Among 13 crystals that contain germanium, one with a mean nearest-neighbour distance of 2.88 Å is sought, within 0.04 Å. The candidates are calculated one by one with LDA in CP2K.

Each candidate has a known mean atomic mass. These values are listed here.

```
candidate     structure  mean atomic mass (u)
Si2Ge                Cm                 42.93
GePb2Se3          P-3m1                120.66
Si3GeO8            Pmmm                 23.74
ZnGeO2             P4mm                 42.50
GeAs2Te3S           R3m                 91.05
GeO2           fluorite                 34.88
Si3GeC6             R3m                 22.90
Zn3SiGe2N6         C2/m                 37.79
Cs2Ge2Br3Cl3      P-4m2                 75.71
Si4GeC3          P6_3mc                 27.63
AlGe2SbSe5         P3m1                 76.54
SiGe6Sn3            R3m                 82.00
NiGe2          fluorite                 67.98
```

For crystals that contain germanium, earlier data link mean atomic mass and mean nearest-neighbour distance. A higher mean atomic mass mostly comes with a larger mean nearest-neighbour distance. The search follows this link.

The first candidate is Si2Ge. Its mean nearest-neighbour distance comes out as 2.34 Å.

The value falls short of the target. The search moves to a higher mean atomic mass. SiGe6Sn3 has 82.00 u and gives 2.48 Å.

This lies below the target. Next is GePb2Se3, whose mean atomic mass is higher, at 120.66 u. Its result is 2.89 Å.

The search is complete after three runs. This crystal meets the target.